# Thickness of a film with (110) faces as a route to a target minimum direct gap in HgS (zinc blende)

This search looks for the thickness of a film with (110) faces at which the minimum direct gap of HgS (zinc blende) equals 1.4 eV, to within 0.1 eV. All runs are done with r2SCAN+rVV10 in VASP 6.6.1. The structures come from an earlier relaxation with r2SCAN. Runs can only be done at 4.2, 8.3, 12.5 and 16.7 Å.

A first run at 8.3 Å gives 1.0 eV. The result is too low, but a single run does not show the direction. The next run, at 16.7 Å, gives 0.5 eV. The last step went the wrong way. The next run is on the other side, at 4.2 Å, and gives 1.4 eV. This is within the tolerance. The search is complete.

The runs above are gathered in one table, in the order of calculation.

```
thickness (Å)  minimum direct gap (eV)
8.3                                1.0
16.7                               0.5
4.2                                1.4
```